**Antimony-doped crystals that contain phosphorus screened for a target substitution energy**

There are 10 antimony-doped crystals that contain phosphorus to choose from. We look for one with a substitution energy of 0.58 eV, within 0.10 eV. The substitution energy is calculated with r2SCAN in the unnamed code, one candidate at a time.

The table below lists the change in volume per atom of each candidate from earlier calculations.

```
candidate,crystal structure,defect,change in volume (%)
BP,wurtzite,"Sb-doped, cell of 72 atoms",1.320
InP,zinc blende,"Sb-doped, cell of 32 atoms",1.528
Ca3Zn2Cu2P4,P-3m1,"Sb-doped, cell of 33 atoms",2.725
In2AsP,Pmn2_1,"Sb-doped, cell of 32 atoms",1.346
GaP,zinc blende,"Sb-doped, cell of 54 atoms",1.387
Cu2PS4,I-42m,"Sb-doped, cell of 56 atoms",0.622
Pd5SnP,P4/mmm,"Sb-doped, cell of 28 atoms",0.286
Mg4P2Se,P4/mmm,"Sb-doped, cell of 28 atoms",2.425
MgPt5P,P4/mmm,"Sb-doped, cell of 28 atoms",3.142
Zn2PN3,Cmc2_1,"Sb-doped, cell of 36 atoms",6.849
```

The choice is guided by earlier results for antimony-doped crystals that contain phosphorus. In those, the change in volume per atom and the substitution energy mostly increase together. A larger change in volume per atom therefore points to a higher substitution energy. We begin with Sb-doped Ca3Zn2Cu2P4, which gives 1.03 eV. This is too high. So we pick a crystal with a smaller change in volume per atom: Sb-doped Mg4P2Se, with 2.425 %. It gives 3.21 eV. The result for Sb-doped Mg4P2Se moved away from the target. This goes against the rule of thumb. So the change in volume per atom is not all that counts. We continue the search. We are above the target. Next is Sb-doped Pd5SnP, with a smaller change in volume per atom of 0.286 %. Its result is 0.60 eV. The result is close enough to the target. This crystal is the answer.